# Finding the biaxial strain in the (0001) plane that sets the minimum direct gap of Sb2TeSeS (R3m)

At which biaxial strain in the (0001) plane does the minimum direct gap of Sb2TeSeS (R3m) reach 0.59 eV, within 0.01 eV? We answer this with PBE+D3(BJ) calculations in VASP. We can only run the calculations at -0.75, 0, +0.75 and +1.5 %.

The first run, at 0 %, gives 0.57 eV. The value is too low, but the direction is not yet known. A second run at +1.5 % gives 0.49 eV. Wrong direction. We switch to the other side, at -0.75 %, and obtain 0.60 eV. That matches 0.59 eV within the tolerance, and the search is done. An interpolation between runs puts exactly 0.59 eV at about -0.500 %.